The aim is to find the biaxial strain in the (0001) plane that brings the mean nearest-neighbour distance of SnSeS (P3m1) to 2.660 Å, to within 0.002 Å. Each run is a calculation with PBE+D3 in SIESTA 5.4.2. Calculations are available only at -1.6, -0.8, 0, +0.8 and +1.6 %.

The search begins at 0 %, which gives 2.677 Å.
So far the value is too high. It is known that stretching a crystal usually moves its atoms apart, and this points to -0.8 % as the next setting. The calculation there gives 2.668 Å.
A linear estimate from the two latest runs gives about -1.51 %. Running at -1.6 %, the closest available setting, yields 2.660 Å.
The target is reached within the tolerance, and the search finishes here.